The effective electron mass of crystals that contain lead and the choice of a suitable crystal

Using r2SCAN in VASP 6.6.1, the effective electron mass is calculated for one candidate after another, in order to find which of 14 crystals that contain lead reaches 0.587 mₑ within 0.030 mₑ. Before these calculations, the structures were relaxed with r2SCAN+rVV10.

For each candidate, the minimum direct gap has already been calculated. The values are as follows.

| candidate | minimum direct gap (eV) |
|---|---|
| Pb3SO6 (Cmcm) | 3.13 |
| CdGePb2O4 (I4mm) | 0.84 |
| PbSnS2 (P3m1) | 1.14 |
| Ge3PbTe4 (Pm) | 0.76 |
| Pb3TeO6 (Cmcm) | 1.41 |
| Pb4Bi4Te5Se5 (Pm) | 0.87 |
| MgPbS2 (P3m1) | 1.82 |
| Pb2OF2 (C2/m) | 3.19 |
| ZnPbS2 (P3m1) | 1.74 |
| Pb4Sb2Te2S5 (R-3m) | 0.47 |
| Pb3SeO6 (Cmcm) | 2.41 |
| TaPb2BiO6 (Pmm2) | 1.80 |
| BePbS2 (P3m1) | 1.17 |
| MgCdPb2O4 (I4mm) | 0.61 |

Earlier results for crystals that contain lead show that those with a larger minimum direct gap mostly have a larger effective electron mass. This guides the choice of candidates.

Starting with Pb4Bi4Te5Se5, the calculated effective electron mass is 0.228 mₑ. The result lies below the target. The next choice is therefore ZnPbS2, whose minimum direct gap of 1.74 eV is larger. Its result is 0.449 mₑ. The last two results, joined by a straight line, point to a minimum direct gap of about 2.28 eV. The nearest candidate left is Pb3SeO6 (2.41 eV), which gives 0.575 mₑ. The search is thus complete: this crystal meets the requirement within the tolerance.